Dependence of the band gap of ZnCdTe2 (P3m1) on pressure

Calculations with PBE in FLEUR are used to determine the pressure at which ZnCdTe2 (P3m1) has a band gap of 0.99 eV, within 0.02 eV. The crystal structures were relaxed beforehand with PBEsol. Because the runs were restricted to 0, 1.5, 3 and 6 GPa, intermediate settings are not considered here.

For the first run, at 0 GPa, the value obtained is 0.81 eV. Because the opening run at the extreme end of the range already produced a value below the target, the search could move in one direction only. At 1.5 GPa the result was 0.90 eV. From a straight line through the latest two points, the target is expected at about 3.0 GPa. The next run therefore uses 3 GPa, the closest available setting, and yields 0.98 eV. Since the target of 0.99 eV is met within the tolerance, the search stops here.